Using vdW-DF-cx in VASP 6.6.1, we look for the share of Bi replaced by Sb at which the maximum gap near the Fermi level of AlBiO3 (R3c) equals 2.94 eV to within 0.01 eV. Each crystal structure was first relaxed with HSE06, and the calculations started from these geometries. Keep in mind that calculations are available only at 0, 7.14, 12.5 and 25 %, so the answer has to be one of these settings.

We start at 12.5 % and obtain 2.83 eV. The result falls short of the target. A second point is needed to see the trend, and at 0 % we find 3.02 eV.

From the last two runs, a linear estimate gives roughly 5.3 %. The closest available choice is 7.14 %, where we find 2.95 eV. This meets the target of 2.94 eV within the tolerance, so no further runs are needed.